The question is which of 9 films with (001) faces has a surface energy of 1.13 J/m², within 0.10 J/m². Candidates were calculated one after another with PET-MAD-S 1.6 using UPET.

The candidates are listed below together with their mean nearest-neighbour distance, as determined in earlier calculations.

| candidate | crystal structure | film | mean nearest-neighbour distance (Å) |
|---|---|---|---|
| Al2Cu(001) | Immm | 8.3 Å | 2.634 |
| Al9Ir2(001) | P2_1/c | 13.1 Å | 2.496 |
| ZrHf2C3(001) | Immm | 5.0 Å | 2.273 |
| GaPt(001) | P2_13 | 7.5 Å | 2.538 |
| ZrN(001) | rock salt | 13.7 Å | 2.247 |
| LaRhO3(001) | Pnma | 5.4 Å | 2.067 |
| PtSn4(001) | Ccce | 13.1 Å | 2.697 |
| Sc2InN3(001) | Immm | 4.8 Å | 2.233 |
| SnS2(001) | Fd-3m | 7.8 Å | 2.517 |

The selection was guided by earlier results for films with (001) faces, in which a larger mean nearest-neighbour distance is mostly accompanied by a lower surface energy.

The first candidate is ZrHf2C3(001), whose surface energy was calculated as 3.92 J/m². This result is too high, so a candidate with a larger mean nearest-neighbour distance was taken next: PtSn4(001), with a mean nearest-neighbour distance of 2.697 Å. It gave 0.60 J/m². According to a linear estimate, a mean nearest-neighbour distance of about 2.629 Å is required. The nearest candidate left is Al2Cu(001), at 2.634 Å, which gave 1.14 J/m². This crystal was therefore identified as the one sought, after three runs.